The task is to find the biaxial strain in the (001) plane that brings the maximum zone-centre phonon frequency without LO shift of SnO2 (P4_2/mnm) to 673.74 cm⁻¹, within 3.00 cm⁻¹. Each run is a calculation with PBEsol in VASP. The calculations are limited to the settings 0, +1.2, +2.4 and +3.6 %.

Step 1: run at 0 %. The value is 733.45 cm⁻¹. The first setting lies at the end of the range. Its value is too high. So the search continues on the one side that is left, with +1.2 %. This gives 713.40 cm⁻¹.

The linear estimate is +3.6 %. Of the available settings, +3.6 % is nearest. It yields 674.15 cm⁻¹. This lies within the tolerance, so we are done.